# Selecting the share of In replaced by Ga for a given lattice parameter a in In2O3 (Pbcn)

This section seeks the share of In replaced by Ga for which In2O3 (Pbcn) attains a lattice parameter a of 7.6193 Å, allowing a deviation of 0.0300 Å. The lattice parameter a is calculated with PBE using VASP 6.6.1. Runs were possible at 0, 37.5, 50, 75 and 100 % only, and the discussion below is confined to these settings.

The first calculation, at 37.5 %, gives 7.8624 Å.
As the value exceeds the target and the direction of change is not yet known, a second run is carried out at 50 %. It gives 7.7240 Å.
Since the direction was correct but the step too small, the search proceeds further, to 100 %, where the value is 7.4654 Å.
A linear estimate based on the last two runs places the target near 70 %. The closest setting that can be used is 75 %, and there the result is 7.6185 Å.
This is sufficiently close to the target value of 7.6193 Å, and the search ends here.